### Selecting a crystal from crystals of three elements by its band gap

Among 12 crystals of three elements, the workflow searches for one with a band gap of 2.611 eV within 0.200 eV. The band gap is obtained from LDA+U calculations in Quantum ESPRESSO 7.5, one candidate at a time. The following table gives the volume per atom of the candidates, as obtained in earlier calculations.

```
candidate	volume per atom (Å³)
Mg2SiO4 (spinel)	9.1
MgAl2O4 (spinel)	9.3
CaTiO3 (cubic perovskite)	11.1
MgZnO2 (R-3m)	9.2
ZnGeO2 (Cmmm)	14.3
CaTiO3 (Pnma)	10.8
HfTiS6 (Pm)	18.5
VCdO3 (Cmmm)	15.5
Mg5CdO6 (P-6m2)	11.6
MgZnO2 (Pmmn)	9.2
Mg3ZnO4 (Pm-3m)	9.1
Zn2SiO4 (spinel)	9.4
```

Among crystals of three elements, a larger volume per atom has mostly gone with a smaller band gap in earlier results. This trend guides the choice of candidates.

1. The first calculation is for ZnGeO2. Its band gap comes out as 0.468 eV.
2. The result is below the target. The search therefore moves to a crystal with a smaller volume per atom, CaTiO3 (Pnma) (10.8 Å³), which gives 2.674 eV.

The search is complete after two runs, because this crystal matches the target within the tolerance.